Search over shear strain between [1-100] and [0001] for a target band gap in HfSeS (P3m1)

We looked for the shear strain between [1-100] and [0001] at which HfSeS (P3m1) has a band gap of 1.186 eV, to within 0.005 eV, using HSE06 in PySCF. We did not relax the structures again. They had been relaxed earlier with PBE+D3(BJ). Runs were only possible at 0, +2.25, +4.5 and +6.75 %.

The first run, at 0 %, gave 1.291 eV. After the first run at the end of the range gave too high a value, the only settings left were on one side of it. We ran +2.25 % next. The result was 1.256 eV.

A linear estimate from the last two runs gave about +6.8 %. At +6.75 %, the nearest available setting, the result was 1.186 eV. The value was within the tolerance, so we stopped after three runs.